Calculations with PBEsol in Quantum ESPRESSO are used to find the biaxial strain in its plane at which the minimum direct gap of WMoO6 (single layer) comes to 1.91 eV, within 0.02 eV. The available runs cover -1.5, -0.75, 0, +0.75 and +1.5 % and nothing in between.

The search opens at 0 %, where the result is 2.14 eV.

The value is above the target. One point gives no direction, so we try +0.75 % next and get 2.26 eV.

The last two results, joined by a straight line, suggest about -1.44 %. At -1.5 %, the nearest setting on offer, the value is 1.91 eV.

This lies close enough to the target to end the search.

Here are all the runs from this search, in the order they were carried out.

| strain (%) | minimum direct gap (eV) |
|---|---|
| 0 | 2.14 |
| 0.75 | 2.26 |
| -1.5 | 1.91 |